The search covers 17 films that contain zinc for a surface energy of 1.345 J/m², within 0.040 J/m². Each candidate is run separately with PET-OMAD-S+D3(BJ) in UPET.

Earlier calculations give the mean nearest-neighbour distance of each candidate:

```json
[
  {"candidate": "Zn5TeSeS3(010)", "crystal structure": "Imm2", "film": "7.9 Å", "mean nearest-neighbour distance (Å)": 2.32},
  {"candidate": "ZnCdF4(100)", "crystal structure": "Cmmm", "film": "13.9 Å", "mean nearest-neighbour distance (Å)": 2.04},
  {"candidate": "ZnCN2(110)", "crystal structure": "I-42d", "film": "6.2 Å", "mean nearest-neighbour distance (Å)": 1.39},
  {"candidate": "ZnCdHgS3(010)", "crystal structure": "Imm2", "film": "4.0 Å", "mean nearest-neighbour distance (Å)": 2.35},
  {"candidate": "ZnO(10-10)", "crystal structure": "wurtzite", "film": "11.2 Å", "mean nearest-neighbour distance (Å)": 1.91},
  {"candidate": "Zn2SeS(11-20)", "crystal structure": "P3m1", "film": "3.9 Å", "mean nearest-neighbour distance (Å)": 2.28},
  {"candidate": "ZnTe(11-20)", "crystal structure": "wurtzite", "film": "6.4 Å", "mean nearest-neighbour distance (Å)": 2.57},
  {"candidate": "K4ZnAs2(11-20)", "crystal structure": "R-3m", "film": "14.2 Å", "mean nearest-neighbour distance (Å)": 2.81},
  {"candidate": "ZnCdHgTe3(100)", "crystal structure": "Imm2", "film": "9.0 Å", "mean nearest-neighbour distance (Å)": 2.67},
  {"candidate": "Zn3Hg2Te5(100)", "crystal structure": "I-4m2", "film": "4.4 Å", "mean nearest-neighbour distance (Å)": 2.61},
  {"candidate": "ZnSnAs2(110)", "crystal structure": "I-42d", "film": "8.3 Å", "mean nearest-neighbour distance (Å)": 2.47},
  {"candidate": "NaZnAs(100)", "crystal structure": "P4/nmm", "film": "8.2 Å", "mean nearest-neighbour distance (Å)": 2.61},
  {"candidate": "MgZn3O4(010)", "crystal structure": "Cm", "film": "4.9 Å", "mean nearest-neighbour distance (Å)": 1.89},
  {"candidate": "ZnCd3Se4(010)", "crystal structure": "Cm", "film": "8.4 Å", "mean nearest-neighbour distance (Å)": 2.49},
  {"candidate": "Mg2ZnO3(10-10)", "crystal structure": "P-3m1", "film": "7.8 Å", "mean nearest-neighbour distance (Å)": 1.96},
  {"candidate": "Mg3ZnO4(110)", "crystal structure": "P4/mmm", "film": "4.3 Å", "mean nearest-neighbour distance (Å)": 2.09},
  {"candidate": "Zn4CdTe2Se3(11-20)", "crystal structure": "R3m", "film": "4.2 Å", "mean nearest-neighbour distance (Å)": 2.44}
]
```

Earlier results for films that contain zinc show that a larger mean nearest-neighbour distance mostly goes with a lower surface energy, which guides the choice.

Zn3Hg2Te5(100) comes first. Its surface energy is 0.436 J/m². Since the result falls short of the target, the next candidate is chosen with a smaller mean nearest-neighbour distance. This is Mg3ZnO4(110), with a mean nearest-neighbour distance of 2.09 Å, and its calculation yields 1.344 J/m². With this result the search has found its crystal, after two runs.